On the pressure required for a given volume per atom of HfWO5 (Pmn2_1)

This problem asks for the pressure that brings the volume per atom of HfWO5 (Pmn2_1) to 13.890 Å³, within 0.060 Å³. Each run is a TPSS calculation in VASP. The settings for which runs can be made are limited to 0, 4, 8 and 16 GPa. Values between or beyond these cannot be calculated.

The initial calculation at 4 GPa yields 14.155 Å³. The current value is too high. It is known that pressure lowers the volume per atom, so the search continues with 16 GPa, which yields 13.359 Å³.

Drawing a straight line through the last two points puts the target near 8.0 GPa. The next run is therefore made at 8 GPa, the nearest available setting, and gives 13.861 Å³. This is within the tolerance, and the search ends here.